For Y3CF5 (P-62m), which pressure gives a lattice parameter c of 3.40 Å, to within 0.01 Å? Calculations with PBEsol, run in SIESTA, will tell us. Calculations are possible at 0, 2, 4 and 6 GPa, but not at any setting in between.

The first run, at 0 GPa, gives 3.47 Å.

The current value is too high, and pressure usually shortens the lattice parameters. This points towards 4 GPa, where the result is 3.40 Å.

The target of 3.40 Å is met within the tolerance, and the search ends here.